Calculations with MACE-MPA-0+D3(BJ) in MACE were used to find the shear strain between [0001] and [11-20] at which the mean nearest-neighbour distance of BiFeO3 (R3c) is 2.060 Å, within 0.001 Å. Only 0, +1.8, +3.6 and +5.4 % can be run, and nothing in between.

The initial calculation at 0 % gives 2.063 Å. Result of the first run is too high, and it was taken at the outermost setting. The search therefore continues on the only side left, with +1.8 %, giving 2.060 Å. The target was 2.060 Å, and this result is within the tolerance, which ends the search.